Using r2SCAN in the unnamed plane-wave code, we search 12 crystals that contain scandium for one with a volume per atom of 12.09 Å³, allowing a deviation of 0.40 Å³. Candidates are calculated one at a time. For every candidate, the mean atomic mass is already known. It is given in the following table.

```
candidate             mean atomic mass (u)
ScAl3O6 (R3)                          22.2
LuScF6 (P2/m)                         41.7
Sc4AlGaAs6 (P3m1)                     60.5
ScGaN2O8 (P-4)                        22.6
Sc2GaAg (P4/mmm)                      66.9
MgSc2GeO6 (P2_1/c)                    28.3
ScAlCu2SeS3 (P1)                      46.8
ScInN2 (Fd-3m)                        46.9
ScGaBN3 (P3m1)                        27.9
ScTaPb2O6 (P2_1/c)                    73.6
Sc2Al2Ga2InN7 (Imm2)                  35.4
ScAu2 (I4/mmm)                       146.3
```

The choice of candidate is guided by earlier results for crystals that contain scandium, in which a higher mean atomic mass mostly came with a larger volume per atom.

We begin with Sc2Al2Ga2InN7. Its volume per atom comes out as 10.22 Å³. That is too low. Moving to a higher mean atomic mass, we take ScInN2, whose mean atomic mass is 46.9 u. Its result is 12.01 Å³. This crystal is the one we were looking for, so the search ends after two runs.